The exercise asked at which share of Sc replaced by Y the lattice parameter a of Sc2AsTe (R-3m) reached 7.165 Å, within 0.020 Å. Calculations with MACE-MPA-0 in MACE were used to answer it. Only 0, 33.3, 50, 83.3 and 100 % were open to calculation, so the answer had to be chosen from among these values.

Starting at 33.3 %, we found 7.043 Å. Too low, but one run alone did not reveal which way to move. A run at 50 % followed and gave 7.100 Å. From the last two runs, a linear estimate put the target at about 69 %. The nearest setting we could use was 83.3 %. It gave 7.220 Å. The settings 50 % and 83.3 % were neighbours, and the target of 7.165 Å lay between their results. Neither result fell within the tolerance, so the search ended without a match. The closer of the two was 83.3 %, with 7.220 Å. A straight line between the two results reached the target at about 68 %.

The runs, in the order in which they were made, were as follows.

```
share replaced (%)  a (Å)
33.3                7.043
50                  7.100
83.3                7.220
```